Which of 12 crystals that contain scandium has a maximum zone-centre phonon frequency without LO shift of 614 cm⁻¹, within 30 cm⁻¹? The maximum zone-centre phonon frequency without LO shift is calculated for one candidate at a time with PBEsol in the unnamed code. Earlier calculations give the mean nearest-neighbour distance of each candidate:

| candidate | mean nearest-neighbour distance (Å) |
|---|---|
| Lu2ScAlO6 (P-6m2) | 1.997 |
| ScZnCu (Cmcm) | 2.590 |
| Sc2SiSnO7 (Cm) | 1.820 |
| Sc5GaN6 (P-3m1) | 2.208 |
| BaScIO2 (Cmcm) | 2.450 |
| Sc4GaN5 (Immm) | 2.194 |
| ScAlBN3 (P3m1) | 1.762 |
| ScTaPb2O6 (P2_1/c) | 2.116 |
| Sc2Se3 (C2/m) | 2.619 |
| LaScAl2O6 (I-42m) | 1.971 |
| Sc2GaInN4 (R-3m) | 2.213 |
| LaScO3 (Pnma) | 2.144 |

Earlier results for crystals that contain scandium show that those with a larger mean nearest-neighbour distance mostly have a lower maximum zone-centre phonon frequency without LO shift. This guides the choice.

Run 1 is LaScO3. Its maximum zone-centre phonon frequency without LO shift is 660 cm⁻¹.

To bring the value down, Sc4GaN5 is taken next, with a larger mean nearest-neighbour distance of 2.194 Å. It gives 658 cm⁻¹.

The result exceeds the target. Next is a crystal with a larger mean nearest-neighbour distance, Sc2GaInN4 (2.213 Å), which gives 629 cm⁻¹.

The target value 614 cm⁻¹ is met by this crystal, and the search stops.